## Finding the pressure that gives Al3In3P2N4 (P3m1) a target volume per atom

To find the pressure that brings the volume per atom of Al3In3P2N4 (P3m1) to 15.1 Å³ (within 0.1 Å³), I ran a series of PBE calculations in GPAW 26.7.0. I can only run the calculations at 0, 3, 6 and 9 GPa, so the answer has to come from one of those settings.

At 0 GPa the first calculation gives 16.3 Å³. At this point the value is too high. Since pressure lowers the volume per atom, I moved to 3 GPa, which gave 15.9 Å³. Linearly, the last two runs point to about 9.0 GPa. I used 9 GPa, the nearest available setting, which comes out at 15.2 Å³. Since this is within the tolerance, I ended the search here.